Goal: a density of 12.356 g/cm³ (tolerance 0.020 g/cm³) for PtSi (Pnma), by adjusting the biaxial strain in the (001) plane. Method: PBE in the unnamed plane-wave code. The available settings are limited to -3.6, -2.4, -1.2 and 0 %, and I have no runs at any other value.

At 0 %, the first result was 12.044 g/cm³.

At this point the result is too low. I know that stretching a crystal usually lowers its density, so the next setting to try is −2.4 %. It gave 12.353 g/cm³. The result lies within the tolerance of the target, so no further runs are needed.